### Search over biaxial strain in the (110) plane for a set band gap in InBN2 (P-4m2)

This brief seeks the biaxial strain in the (110) plane that brings the band gap of InBN2 (P-4m2) to 0.908 eV within 0.006 eV, using LDA in ABINIT. Before the calculations, the structures were relaxed using PBEsol. The choice of setting is confined to -1, -0.5, 0, +0.5 and +1 %.

The search starts at 0 %, which gives 0.894 eV. This lies below the target, and one point gives no direction. A second run at −1 % returns 0.924 eV. A straight line through the last two runs reaches the target at about −0.47 %. The nearest available setting is −0.5 %, which gives 0.909 eV. The search ends at −0.5 %: 0.909 eV, within tolerance, after three runs.